# Biaxial strain in the (0001) plane as a means of setting the Debye temperature of GaBSbAs (R3m)

This study identifies, by calculation, the biaxial strain in the (0001) plane required for the Debye temperature of GaBSbAs (R3m) to equal 380 K within 1 K. All runs use PBEsol as implemented in Quantum ESPRESSO 7.5. Runs are available exclusively at 0, +0.8, +1.6 and +2.4 %, and no intermediate settings were examined.

The first calculation, at +2.4 %, gives 377 K. Because the first run, performed at the limiting setting, fell short of the target, the search is confined to one side, and +0.8 % is evaluated next, yielding 384 K. A linear estimate based on the last two runs places the target near +1.71 %. The closest setting available is +1.6 %, which yields 380 K. The result agrees with 380 K to within the tolerance, so the search ends here, after three runs in total.

For reference, the complete set of runs is given below in order of execution.

```
strain (%)  elastic Debye temperature (K)
2.4                                   377
0.8                                   384
1.6                                   380
```